## On the choice of biaxial strain in the (0001) plane that gives Hf5Ga3 (P6_3/mcm) a desired density

We ask what biaxial strain in the (0001) plane brings the density of Hf5Ga3 (P6_3/mcm) to 12.005 g/cm³, allowing a deviation of 0.040 g/cm³. The answer is sought through calculations with r2SCAN in VASP. At our disposal are runs at the settings -2.4, -1.2, 0, +1.2 and +2.4 % and at no others, and it is within this set that the answer has to be found.

The search opens with a run at 0 %, which gives 11.801 g/cm³. It is known that stretching a crystal usually lowers its density. With the current value too low, this fixes the side on which the search must continue, and the run with −1.2 % returned 12.002 g/cm³. The value is within the tolerance, so the search stops at this point.